Maximum zone-centre vibration frequency of HfTi3O8 (Cmmm) as a function of share of O replaced by S

The share of O replaced by S at which HfTi3O8 (Cmmm) has a maximum zone-centre vibration frequency of 480 cm⁻¹ (tolerance 20 cm⁻¹) is determined from a series of SevenNet-l3i5 calculations with SevenNet. Calculations are available only at 25, 50, 87.5 and 100 %.

Run 1: 50 %, result 664 cm⁻¹. This is too high. The direction of the dependence is not yet known, so a second run is made at 87.5 %. It gives 466 cm⁻¹. The deviation from the target 480 cm⁻¹ is within the tolerance, so the search stops here.